## Search among crystals that contain cobalt for a chosen density

This entry searches 11 crystals that contain cobalt for a density of 8.84 g/cm³, within 0.03 g/cm³. Each candidate is calculated in turn with MEAM in LAMMPS 22 Jul 2025.

The mean atomic mass is available for all candidates before the search. The list follows.

```
candidate,structure,mean atomic mass (u)
FeCoNi6,R-3m,58.37
MnCo3,Pmm2,57.93
CoPd,NiAs type,82.68
Fe4Co3Ni,Im-3m,57.36
CoNi7,Fm-3m,58.72
CoCu,NiAs type,61.24
Mn3Co2Ni,P4/mmm,56.90
FeCo,WC type,57.39
Al2CoNi,P2_1,42.90
MnFe2Co2,Fmmm,56.90
Fe4Co,I4/m,56.46
```

For crystals that contain cobalt, the mean atomic mass and the density mostly rise together. Earlier results show this. The choice of the next candidate follows it.

The first candidate is MnFe2Co2. Its density comes out at 8.17 g/cm³. Too low. CoCu is chosen next for its higher mean atomic mass of 61.24 u. The result is 8.76 g/cm³. This is too low. A crystal with a higher mean atomic mass is next: CoPd, with 82.68 u. It gives 10.43 g/cm³. This search ends with no crystal found. It used three runs. The wanted mean atomic mass is expected between 61.24 u and 82.68 u, based on the results and the search rule. The candidates not yet computed all fall outside that range. The best result is 8.76 g/cm³, obtained for CoCu.